Which pressure gives NaZnHCl2 (Pmmm) a band gap of 2.018 eV, within 0.020 eV? Calculations with PBEsol in VASP will tell us. Here the choice is fixed in advance: a run is possible at 0, 5, 10, 15 and 20 GPa and at no other setting.

Our first run is at 0 GPa, and it returns 2.180 eV. Look at where we started: an end of the range, and the value was already too high. Only one direction is left, so we go to 10 GPa, which gives 2.006 eV.

Close enough to 2.018 eV, and the search ends after two runs. To get exactly 2.018 eV, interpolation between the runs suggests about 9.31 GPa.